Maximum gap near the Fermi level across aluminium-doped crystals

I used rev-vdW-DF2 in VASP to find which of 15 aluminium-doped crystals reaches a maximum gap near the Fermi level of 1.74 eV. The tolerance was 0.06 eV, and each run covered one candidate.

Each candidate's distance to the site's neighbours is known from earlier calculations, as follows:

```
candidate  crystal structure                                                                defect  mean distance to neighbours (Å)
SiC                    P-6m2                                            Al-doped, cell of 36 atoms                             1.88
Ge2SeS                Pmn2_1                                            Al-doped, cell of 32 atoms                             2.30
CdH2O2                 P-3m1    Al-doped, +1% biaxial strain in the (0001) plane, cell of 30 atoms                             1.97
Ga3InSe3S               P3m1                                            Al-doped, cell of 32 atoms                             2.43
SnSeS                   P3m1                                            Al-doped, cell of 24 atoms                             2.50
ZrSnSe3S                P3m1                                            Al-doped, cell of 24 atoms                             2.60
Ge2As2Te5              P-3m1                                            Al-doped, cell of 36 atoms                             2.89
WMoS4                  P-6m2  Al-doped, +1.6% biaxial strain in the (0001) plane, cell of 24 atoms                             2.41
HfSnS4                 P-3m1                                            Al-doped, cell of 24 atoms                             2.46
Sn2SeS3                 P3m1                                            Al-doped, cell of 24 atoms                             2.48
SnCl2                   Pnma                                            Al-doped, cell of 24 atoms                             2.80
MgSnO3                   R3m    Al-doped, +2% biaxial strain in the (0001) plane, cell of 35 atoms                             2.04
ZnCdH4O4                P2/m                                            Al-doped, cell of 40 atoms                             1.94
PbO                   P4/nmm                                            Al-doped, cell of 32 atoms                             1.84
SiH                    P-3m1                                            Al-doped, cell of 36 atoms                             1.60
```

Among aluminium-doped crystals, a larger distance to the site's neighbours mostly goes with a smaller maximum gap near the Fermi level. That is what earlier results show. It guided my choice here. The first candidate is Al-doped Ge2SeS. Its maximum gap near the Fermi level comes out as 0.65 eV. That is too low. So the next candidate has a smaller distance to the site's neighbours: Al-doped SiH, at 1.60 Å. It gives 1.74 eV. That settles it, after two runs in total.